Share of Ag replaced by Li as a means of setting the lattice parameter a of Ag (fcc)

This study identifies, by calculation, the share of Ag replaced by Li required for the lattice parameter a of Ag (fcc) to equal 4.1398 Å within 0.0010 Å. All runs use PBE as implemented in Quantum ESPRESSO 7.5. The settings considered here are limited to 0, 3.7, 6.25 and 12.5 %.

The first calculation, at 12.5 %, gives 4.1249 Å. With the extreme setting yielding an insufficient value in the first run, the remaining candidates all lie on a single side. The subsequent calculation at 3.7 % returns 4.1397 Å. The target is reproduced within the tolerance, and the search terminates at this point.